The task was to find which of 10 crystals of four elements had a formation energy of -0.7676 eV/atom, within 0.0700 eV/atom. The formation energy was calculated with PBE in VASP for one candidate at a time.

Before the search began, we collected the mean nearest-neighbour distance of each candidate from earlier calculations, as shown in the table.

| candidate | structure | mean nearest-neighbour distance (Å) |
|---|---|---|
| GaCuSeS | P3m1 | 2.345 |
| Zn2Cd3HgTe6 | Cm | 2.759 |
| HfVGe2O8 | C222 | 1.933 |
| TiRuGe2O8 | Imm2 | 1.921 |
| MgSi2GeN4 | I-4 | 1.881 |
| HfTi2NiSi4 | Pm | 2.461 |
| ZrHfIr6B | P4mm | 2.389 |
| InCuAgPt | Pmmm | 2.807 |
| HfTiSiGe | Pmma | 2.699 |
| Mn2Ni3Pd3N2 | P4mm | 2.103 |

Previous results for crystals of four elements pointed to a higher formation energy in those with a larger mean nearest-neighbour distance, and this served as the guide for the search.

The first candidate was InCuAgPt, whose formation energy came out at -0.1533 eV/atom. That was too high, so a crystal with a smaller mean nearest-neighbour distance came next: ZrHfIr6B, whose mean nearest-neighbour distance was 2.389 Å. It gave -0.7520 eV/atom. This was the crystal in question, found after two runs.